**Finding a suitable minimum direct gap among crystals that contain aluminium**

The aim is to find, among 12 crystals that contain aluminium, a crystal with a minimum direct gap of 0.7 eV, allowing 0.1 eV. Calculations with PBE+D3(BJ) in GPAW are done for one candidate after another.

For each candidate, the table below lists the volume per atom obtained in earlier calculations.

| candidate | structure | volume per atom (Å³) |
|---|---|---|
| AlCuCl2F2 | P4mm | 17.010 |
| Al2Ga5InSe8 | P3m1 | 25.142 |
| Al2Tl2Se3S | P3m1 | 26.159 |
| Al2Ga5InTe8 | P3m1 | 30.626 |
| Al2InAs2P | Imm2 | 23.575 |
| AlInSbAs | Pmm2 | 28.394 |
| AlCuBr2Cl2 | Cm | 23.230 |
| MgAlSe2I | P2/m | 26.700 |
| Al2GaIn9Te3Se9 | P31m | 29.098 |
| Al4Se3S | P3m1 | 23.679 |
| AlAsSe2S2 | P-4 | 25.885 |
| Al2Ga5InS8 | P3m1 | 22.149 |

Within crystals that contain aluminium, earlier results link a larger volume per atom to a smaller minimum direct gap in most cases, which offers a guide for the search. Starting with Al2Ga5InS8, we obtain a minimum direct gap of 1.4 eV. Being above the target, this result leads us to MgAlSe2I, which has a larger volume per atom of 26.700 Å³. The calculation returns 1.5 eV. Against the guiding tendency, MgAlSe2I ends up further from the target, a reminder that the volume per atom is not all that counts. We carry on. As the value is too high, the next candidate should have a larger volume per atom. For Al2Ga5InTe8, with 30.626 Å³, the calculation gives 0.6 eV. With 0.6 eV, Al2Ga5InTe8 meets the target of 0.7 eV, and the search ends after three runs.